# Identification of a crystal with a specified formation energy among crystals of space group P-4m2

Among 11 crystals of space group P-4m2, a crystal is sought whose formation energy is −2.9212 eV/atom, to within 0.1000 eV/atom. For this purpose the formation energy is calculated candidate by candidate with MACE-MPA-0 using MACE. Values of the mean nearest-neighbour distance are available from earlier calculations for all candidates and are summarised in the following table.

```
candidate   mean nearest-neighbour distance (Å)
RbTiCuN2                                 2.2149
AlGaIn2Sb4                               2.7392
HgPbS2                                   2.6886
TiNb3Ru8                                 2.6821
Mg2CdAsP                                 2.6879
Co3Ni3PtW                                2.5402
LiTlSnSb2                                3.0044
In2Ni2SnSb                               2.6991
Hf2TiGeO8                                1.9611
TiTaO4                                   1.9721
MgNiTe2                                  2.5897
```

In earlier results for crystals of space group P-4m2, the formation energy mostly rises with the mean nearest-neighbour distance, a larger mean nearest-neighbour distance going with a higher formation energy. This trend guides the selection. The first candidate is LiTlSnSb2, for which a formation energy of −0.1062 eV/atom is obtained. To lower the result, a crystal with a smaller mean nearest-neighbour distance is required, and RbTiCuN2, with 2.2149 Å, is selected. It gives −0.5276 eV/atom. A crystal with a smaller mean nearest-neighbour distance is needed because the last value is too high. The choice falls on Hf2TiGeO8 (mean nearest-neighbour distance 1.9611 Å), which gives −2.9217 eV/atom. This crystal meets the target of −2.9212 eV/atom within the tolerance and is thus the one that was sought. The search required three runs.